### In search of the right biaxial strain in the (010) plane: the volume per atom of Si3Ge3N8 (Pm)

The aim here is to find the biaxial strain in the (010) plane at which Si3Ge3N8 (Pm) attains a volume per atom of 11.65 Å³, to within 0.02 Å³. The answer comes from calculations with MACE-MPA-0+D3(BJ), run in MACE 0.3.16. Calculations are available only at the following settings: 0, +0.75, +1.5 and +2.25 %.

The first run, at 0 %, gives 11.39 Å³. It is well established that stretching a crystal usually gives it more volume. As the current result was too low, the setting +1.5 % was the sensible next choice, and it returned 11.65 Å³. The value is acceptably close to 11.65 Å³, and no further runs are required.